Using GFN1-xTB in tblite 0.8.0, we search for the strain along [0001] under uniaxial stress at which Si8Ge3Sn (P3m1) has a uniaxial stress of −2.0 GPa, to within 0.3 GPa. Calculations are available only at -2, -1, +1 and +2 %.

The calculation at +1 %, the starting point, gives 1.2 GPa. It is known that more stretching needs more tensile stress. As the result was too high, the search moved to −2 % and obtained −2.5 GPa. The target lies between the results at −2 % and +1 %, so the next run is at −1 %, which lies between them. It gives −1.2 GPa. The search ends unsuccessfully: −2 % and −1 % are neighbours whose results enclose −2.0 GPa, yet both miss the tolerance. Interpolating linearly gives about −1.6 %. Of the two, −2 % is closer, at −2.5 GPa.

All runs are collected in the table below, in the order of execution.

| strain (%) | uniaxial stress (GPa) |
|---|---|
| 1 | 1.2 |
| −2 | −2.5 |
| −1 | −1.2 |